At which biaxial strain in the (001) plane does the mean nearest-neighbour distance of GeO2 (rutile) reach 1.897 Å, within 0.001 Å? Answered by PET-OMat-S calculations in UPET. Runs are possible only at -2, -1, 0, +1 and +2 %.

First run at 0 %: 1.899 Å. Above target, direction unknown. Second run at -2 %: 1.903 Å.

A straight line through the last two results points to about +1.0 %. +1 % is the nearest setting and gives 1.897 Å. That meets the target of 1.897 Å within tolerance after three runs. Search complete.